Adjustment of pressure to obtain a prescribed mean nearest-neighbour distance for GdN (rock salt)

For GdN (rock salt), the pressure is varied until the mean nearest-neighbour distance comes within 0.01 Å of 2.43 Å, with each setting calculated in VASP at the r2SCAN level. Runs are possible at the following settings only: 0, 4, 8 and 12 GPa.

The initial setting is 0 GPa, for which the calculation gives 2.49 Å. The next setting is 4 GPa, since the value so far is too high and pressure usually brings the atoms closer together. The run with 4 GPa returns 2.47 Å. A straight line through the last two runs reaches the target at about 12.0 GPa. The nearest available setting, 12 GPa, is used next and gives 2.43 Å. This result is accepted as within the tolerance, and the search is concluded.